# Screening crystals that contain gallium for a chosen value of longitudinal speed of sound

We search 9 crystals that contain gallium for a longitudinal speed of sound of 4.6 km/s, within 0.1 km/s, calculating one candidate at a time with PET-OMAD-S in UPET.

The table below gives the mean atomic mass of each candidate, which is already known.

\begin{tabular}{lr}
\hline
candidate & mean atomic mass (u) \\
\hline
Ga4SbAs2P (R3m) & 72.68 \\
Ga3In3SbAs2P3 (Cm) & 76.51 \\
GaAl3N4 (I-42m) & 25.84 \\
Ga5Bi3P2 (Imm2) & 103.75 \\
AlGaIn4As6 (Cm) & 83.79 \\
Ga3Sb2P5 (R3m) & 60.76 \\
AlGa2As2N (I-4m2) & 55.05 \\
Ga2TeS (P4/mmm) & 74.78 \\
AlGaSbAs (Pm) & 73.35 \\
\hline
\end{tabular}

For crystals that contain gallium, earlier results indicate that the mean atomic mass and the longitudinal speed of sound mostly move in opposite directions, with a higher mean atomic mass going with a lower longitudinal speed of sound. We let this guide the search.

1. The first candidate is AlGa2As2N, whose longitudinal speed of sound comes out at 5.4 km/s.
2. Since the result is above the target, we turn to a crystal with a higher mean atomic mass, namely Ga3Sb2P5 (60.76 u). It gives 4.9 km/s.
3. Drawing a straight line through the last two results, we expect the target near a mean atomic mass of 64.19 u. The closest remaining candidate is Ga4SbAs2P (72.68 u), which yields 4.6 km/s.

The search is thus finished after three runs, since this crystal is the one we set out to find.